The question in this section is which of 10 crystals of space group F-43m has a maximum atomic spin moment of 2.84 μB, to within 0.06 μB. The maximum atomic spin moment was calculated one candidate at a time with r2SCAN in the unnamed code. The volume per atom of each candidate is already known from earlier calculations and is listed in the table below.

| candidate | volume per atom (Å³) |
|---|---|
| Cu6SiO8 | 14.29 |
| TiNi4SiO8 | 9.79 |
| Fe2CoGe | 11.53 |
| Ta4FeTe4Se4 | 25.15 |
| Fe2CoSn | 13.31 |
| Fe2CoPb | 14.21 |
| Fe2IrSn | 14.57 |
| Fe2RuSn | 14.28 |
| FeCoNi2 | 11.01 |
| Fe2CoSi | 10.77 |

Earlier results for crystals of space group F-43m show that those with a larger volume per atom mostly have a larger maximum atomic spin moment, and this was used to guide the choice of candidates.

For the first candidate, Fe2IrSn, the maximum atomic spin moment is 3.12 μB.

The value is above the target, so the next candidate has a smaller volume per atom. This is Fe2CoSn (13.31 Å³), which gives 2.95 μB.

A linear estimate based on the last two results suggests a volume per atom of about 12.49 Å³. Of the remaining crystals, Fe2CoGe (11.53 Å³) lies nearest to this, and its result is 2.86 μB.

As this falls within the tolerance, this crystal is the one sought, and no further crystals were examined.